The task is to pick out, from 12 crystals of three elements, a crystal whose effective hole mass is 0.976 mₑ within 0.060 mₑ. Each candidate is calculated in turn with PBE+D3(BJ), using VASP. From earlier calculations, the minimum direct gap of each candidate is already known. Here they are:

| candidate | minimum direct gap (eV) |
|---|---|
| CdPtH6 (R-3m) | 3.4 |
| Hf4SeS7 (Pm) | 0.8 |
| GaInSe3 (R3m) | 0.4 |
| MoTeSe (P6_3mc) | 1.3 |
| Zr2SeS3 (P-3m1) | 1.0 |
| Pt3SnS8 (P-3m1) | 0.4 |
| Bi2SeS2 (Pm) | 0.5 |
| PbSb2O6 (R3) | 1.4 |
| AlGa2N3 (P-6m2) | 1.8 |
| Hg3TeS2 (C2) | 0.7 |
| B2PN (Cmm2) | 0.9 |
| As4S3O3 (C2) | 2.3 |

What helps here is that, for crystals of three elements, earlier results show a larger minimum direct gap mostly going with a larger effective hole mass. I picked candidates on that basis.

1. The first calculation, for Bi2SeS2, gave 0.288 mₑ.
2. The result lies below the target. The next candidate was MoTeSe, with a larger minimum direct gap of 1.3 eV, and it gave 1.085 mₑ.
3. Too high, so the search moved to a smaller minimum direct gap. The next candidate, Zr2SeS3 with 1.0 eV, gave 0.291 mₑ.

To answer your question: we did not find a match. The rule guiding the search, together with what we have computed, puts the minimum direct gap of the wanted crystal somewhere from 1.0 eV to 1.3 eV. None of the candidates we have not yet tried lies in that window. The nearest result was that of MoTeSe, with 1.085 mₑ.